**What share of Zr replaced by Hf brings the lattice parameter c of Zr2Ga (I4/mcm) to a target value**

Using PET-OMAD-S in UPET 0.3.1, I searched for the share of Zr replaced by Hf at which Zr2Ga (I4/mcm) has a lattice parameter c of 5.3545 Å, within 0.0070 Å. Settings other than 0, 25, 50, 75 and 100 % could not be run, so only those values are covered.

Starting at 0 %, the result is 5.3982 Å. With the first run at the end of the range already too high, the search could only move one way. Running 50 % gave 5.3122 Å. Linearly, the last two runs point to about 25 %. I used 25 %, the nearest setting, and got 5.3539 Å. With that, the target is met within tolerance and no further runs are needed.